### Going through crystals that contain lead for one with the wanted bulk modulus

This search goes through 12 crystals that contain lead looking for a bulk modulus of 144 GPa (tolerance 6 GPa). Each candidate is calculated on its own, using PET-MAD-S 1.6 in UPET. Below is the mean nearest-neighbour distance per candidate, as found in earlier calculations.

```
candidate          mean nearest-neighbour distance (Å)
Pb3Se2S (Immm)                                  3.0300
Si3Ge4SnPbC (Cm)                                2.2856
Si2Ge3PbN8 (C2)                                 1.7825
K2SiPbTe4 (C2/m)                                3.0419
Cs2SrPbF6 (Fm-3m)                               2.5839
SiGePb2O8 (C2/m)                                1.8766
Ge2Pb3C (Cm)                                    2.4896
Mg10TlPb (C2)                                   3.1763
GeSn2Pb (R3m)                                   2.7360
ZnPbS2 (R3m)                                    2.4992
Y3PbC (Pm-3m)                                   2.6597
V2Pb2O7 (Fd-3m)                                 1.9943
```

Among crystals that contain lead, a larger mean nearest-neighbour distance mostly goes with a lower bulk modulus in earlier results. We use that to guide the choice. First candidate: Pb3Se2S, with a bulk modulus of 50 GPa. Too low, so we chose Ge2Pb3C, with a smaller mean nearest-neighbour distance of 2.4896 Å. It gives 52 GPa. Below target. Next is Si2Ge3PbN8, with a smaller mean nearest-neighbour distance (1.7825 Å). Result: 202 GPa. Going by a linear estimate, the target sits at a mean nearest-neighbour distance of about 2.0559 Å. We ran V2Pb2O7 (1.9943 Å), the closest left, and got 147 GPa. This one fits 144 GPa within the tolerance, so the search ends here after four runs.